Target: a mean nearest-neighbour distance of 2.6737 Å for W2Te3Se (Pm), within 0.0005 Å. Variable: strain along [010] under uniaxial stress. Method: r2SCAN+D3(BJ) in VASP 6.6.1. Runs can be made only at -1.5, 0, +1.5 and +3 %. Settings in between cannot be run.

The search begins at 0 %, with a result of 2.6774 Å.

Because stretching a crystal usually moves its atoms apart and the current value is too high, the next setting to try is −1.5 %. This yields 2.6739 Å.

This lies within the tolerance. The search ends.